The question is this. At which biaxial strain in the (100) plane does the volume per atom of Cd2CuO3 (Immm) reach 11.94 Å³, within 0.01 Å³? Calculations with PBEsol in VASP will answer it. Calculations are available only at the following settings: -0.5, 0, +0.5 and +1 %.

The first run, at +0.5 %, gives 12.08 Å³. So far the result is too high. It is known that stretching a crystal usually gives it more volume. The search therefore moves to 0 %. The value there is 12.01 Å³. A linear estimate from the last two results points to about -0.50 %. We take the closest setting, -0.5 %, and obtain 11.95 Å³. That value falls within the tolerance, and the search stops here.

The runs described so far are gathered in the table below, in their original order.

| strain (%) | volume per atom (Å³) |
|---|---|
| 0.5 | 12.08 |
| 0 | 12.01 |
| -0.5 | 11.95 |